To find a band gap of 1.61 eV within 0.20 eV among 14 crystals of space group R-3, we calculated the candidates one at a time with HSE06 in VASP. Here is the formation energy for each candidate, taken from earlier calculations.

```
candidate  formation energy (eV/atom)
La2AlGaO6                     -3.1702
La2MgHfO6                     -3.5239
InPF6                         -2.5691
MgGeSe3                       -0.5609
InSbF6                        -2.2915
CaSnO3                        -2.3407
LiVO3                         -2.4158
MgNiO3                        -1.5753
ZnGeSe3                       -0.3164
VAuO3                         -1.4080
ZnGeO3                        -1.6791
ZnSiO3                        -2.2962
InAsF6                        -2.1760
La2MgGeO6                     -3.0092
```

Earlier results for crystals of space group R-3 show that those with a higher formation energy mostly have a smaller band gap. This helps decide which candidate to try next.

A first calculation for InSbF6 gives a band gap of 4.49 eV. Since that is too high, we pick VAuO3, whose formation energy is higher at -1.4080 eV/atom. Its result is 1.58 eV. That fits, so the search stops with this crystal.